# Picking out one of the bismuth-doped crystals with a given substitution energy

Here there are 9 bismuth-doped crystals, and the goal is the one whose substitution energy comes to 1.46 eV, within 0.30 eV. Each candidate is calculated separately with PBEsol, using VASP.

Here is the change in volume per atom for each candidate, taken from earlier calculations:

```
candidate  crystal structure                      defect  change in volume (%)
PdPtS2                  Pmm2  Bi-doped, cell of 32 atoms                   3.2
CoSn2                 I4/mcm  Bi-doped, cell of 24 atoms                   1.2
Zn6TeSeS4               P3m1  Bi-doped, cell of 48 atoms                   0.0
In4SeS3                   Pm  Bi-doped, cell of 32 atoms                   1.1
Nb2AsC              P6_3/mmc  Bi-doped, cell of 32 atoms                   1.9
Ti4C3N                 Pm-3m  Bi-doped, cell of 32 atoms                   4.3
TaNbCN                  Amm2  Bi-doped, cell of 24 atoms                   4.1
HfTi3C3N                 R3m  Bi-doped, cell of 32 atoms                   2.6
MgZnSi2O6                 R3  Bi-doped, cell of 40 atoms                   7.7
```

For bismuth-doped crystals, earlier results show that the change in volume per atom and the substitution energy mostly rise together, with a larger change in volume per atom going along with a higher substitution energy, and that guides the search.

The first candidate is Bi-doped TaNbCN, with a substitution energy of 6.57 eV. We're above the target, so we pick Bi-doped In4SeS3, whose change in volume per atom of 1.1 % is smaller. That gives 2.38 eV. The linear estimate from the last two results is a change in volume per atom of about 0.4 %. Of those left, Bi-doped Zn6TeSeS4 is nearest, with 0.0 %, and it comes out at 1.45 eV. With that result, close to 1.46 eV, this crystal is the one the search was looking for.